Calculations with PBEsol in VASP 6.6.1 are used to find out at which pressure the maximum atomic spin moment of FeNi (P4/mmm) equals 2.40 μB, to within 0.01 μB. The set of settings for which runs can be carried out is fixed to 0, 5, 10 and 15 GPa.

Starting at 0 GPa, the calculation returns 2.53 μB. Because the first run was made at an extreme setting and came out too high, every remaining choice lies on one side of it. The workflow therefore moves to 10 GPa, and this run returns 2.43 μB. A straight line through the last two runs reaches the target at about 13.0 GPa. The nearest available setting is 15 GPa, which gives 2.38 μB. Since 10 GPa and 15 GPa are neighbours among the available settings and their results bracket 2.40 μB without either being within the tolerance, no setting satisfies the search. The best available is 15 GPa, at 2.38 μB. Linear interpolation gives about 13.0 GPa for the target.

For reference, the following table gives each run in sequence, as it was performed.

\begin{tabular}{lr}
\hline
pressure (GPa) & max. spin moment of an atom (μB) \\
\hline
0 & 2.53 \\
10 & 2.43 \\
15 & 2.38 \\
\hline
\end{tabular}